This part of the report searches 11 crystals that contain magnesium for one with a longitudinal speed of sound of 7.41 km/s, within 0.10 km/s, and the longitudinal speed of sound of each candidate is calculated in turn with MACE-MPA-0 in MACE. From earlier calculations, the volume per atom is available for every candidate, as shown in the following table.

```
candidate           volume per atom (Å³)
MgAl2Ga (I-4m2)                   17.859
Ca2Mg2CdO5 (Immm)                 12.233
Mg3Zn2CdSe6 (P3m1)                26.514
MgTiSe3 (Cm)                      22.964
MgSc2Al2CdO8 (Pm)                 11.614
Mg2Ge2Sb3P (C2)                   29.034
Mg2ZrHfO6 (P4/mmm)                13.778
CaMgO4 (P2_1/c)                   11.559
Mg3Se2S (Cmc2_1)                  25.872
Mg6ZnCdS8 (Cmmm)                  18.023
MgHfB2O6 (R-3)                    10.067
```

For crystals that contain magnesium, earlier results indicate that a larger volume per atom usually goes together with a lower longitudinal speed of sound. This helped in deciding which candidate to try.

The first candidate is Mg2ZrHfO6, whose longitudinal speed of sound comes out as 7.10 km/s. This is too low, so the next candidate should have a smaller volume per atom: Ca2Mg2CdO5, with a volume per atom of 12.233 Å³, which gives 7.22 km/s. Because the last result is too low, CaMgO4 was taken next, as its volume per atom of 11.559 Å³ is smaller, and the calculation gives 7.35 km/s. As this falls within the allowed deviation from 7.41 km/s, this crystal is the one that was sought, and the search stopped here.